Runs with PET-OMat-S in UPET are made on 12 crystals of three elements, one candidate at a time, to find one with a density of 5.577 g/cm³ to within 0.200 g/cm³.

The mean atomic mass of every candidate is already known and is listed below.

```
candidate,structure,mean atomic mass (u)
TaNb3P4,Cc,72.9
Zn2NiPd,P4/mmm,74.0
KAlGe,P4/nmm,46.2
VMnAs2,P-3m1,63.9
Ga2AsP,R-3m,61.3
La2Ni2Sn,P4/mbm,102.8
Au3PTe4,I-42m,141.5
Fe2TeSe3,Pm,79.4
Fe2Ni4Pt3,C2/m,103.5
Co5NiAg6,P3m1,83.4
CuAgRh,P3m1,91.4
NbCr3C4,C2/m,37.1
```

The choice is steered by earlier results for crystals of three elements, in which mean atomic mass and density mostly rise together, a higher mean atomic mass going with a higher density.

The calculation for KAlGe, the first candidate, gives 2.926 g/cm³.

That is too low, so a crystal with a higher mean atomic mass is next: Zn2NiPd, whose mean atomic mass is 74.0 u. It gives 9.275 g/cm³.

On a straight line through the last two results, the target would lie at a mean atomic mass of roughly 57.8 u. Among the remaining candidates Ga2AsP comes closest, with 61.3 u. It gives 5.545 g/cm³.

That is the one. Three runs in all.